## Matching a target formation energy within crystals that contain strontium

This section identifies a crystal among 9 crystals that contain strontium whose formation energy equals -2.96 eV/atom within 0.09 eV/atom. Each candidate is calculated in turn with MACE-MPA-0 in MACE. The table below lists the mean atomic mass, which we know in advance for all candidates.

<table>
<tr><th>candidate</th><th>structure</th><th>mean atomic mass (u)</th></tr>
<tr><td>SrLi2Nb2O7</td><td>I4/mmm</td><td>33.28</td></tr>
<tr><td>Sr2LaNbO6</td><td>P4/mmm</td><td>50.30</td></tr>
<tr><td>Sr6SiGeO2</td><td>Imm2</td><td>65.84</td></tr>
<tr><td>SrCd2Si2</td><td>P-3m1</td><td>73.72</td></tr>
<tr><td>SrTiSnPbS6</td><td>F-43m</td><td>65.38</td></tr>
<tr><td>Sr7CaZr8O24</td><td>Pm-3m</td><td>44.18</td></tr>
<tr><td>SrZrAl2O6</td><td>R32</td><td>32.88</td></tr>
<tr><td>SrBiIO2</td><td>Cmcm</td><td>91.10</td></tr>
<tr><td>Sr2TaInO6</td><td>P2_1/c</td><td>56.70</td></tr>
</table>

Among crystals that contain strontium, earlier results indicate that the mean atomic mass and the formation energy mostly rise together, with a higher mean atomic mass pointing to a higher formation energy. This guides the search.

Our first calculation, for SrCd2Si2, gives -0.03 eV/atom. The result lies above the target, which points to SrZrAl2O6 with its lower mean atomic mass of 32.88 u. It yields -3.13 eV/atom. A straight line through the last two results puts the target at a mean atomic mass of about 35.12 u. Of the remaining candidates, SrLi2Nb2O7 comes closest (33.28 u) and gives -2.77 eV/atom. The search does not yield a crystal. By the guiding rule and the computed results, a suitable crystal has a mean atomic mass above 32.88 u and below 33.28 u. None of the candidates left untried meets this condition. The nearest value among the results belongs to SrZrAl2O6 and amounts to -3.13 eV/atom.